**The volume per atom of Ti2Sn2Se3S5 (Pm) as a function of strain along [100] under uniaxial stress**

The question is this. At which strain along [100] under uniaxial stress does the volume per atom of Ti2Sn2Se3S5 (Pm) reach 22.360 Å³, within 0.010 Å³? We answer it with calculations using r2SCAN+D3(BJ) in VASP 6.6.1. The choice is restricted. Runs are possible at -2.4, -1.6, -0.8 and 0 %, and not at values in between.

We start at −0.8 %. The result is 22.428 Å³.

Here the result is too high. Since stretching a crystal usually gives it more volume, we can tell where to look rather than guess. The next run uses −1.6 %, and it yields 22.361 Å³.

That value is near enough to the target, so we stop after two runs.